MgNi3C (Pm-3m): transverse strain against strain along [001] under uniaxial stress

For MgNi3C (Pm-3m), the transverse strain depends on the strain along [001] under uniaxial stress. Using MACE-MPA-0 in MACE, we search for the strain along [001] under uniaxial stress that gives 0.218 %, within 0.040 %. Consider only -1.6, -0.8, +0.8 and +1.6 %, since runs at any other setting are not possible here.

The first run, at +1.6 %, gives -0.371 %. The current result is too low. It is known that a crystal that is stretched in one direction usually shrinks across it. The search therefore moves to -0.8 %, which gives 0.195 %. The tolerance is satisfied, and the search is complete.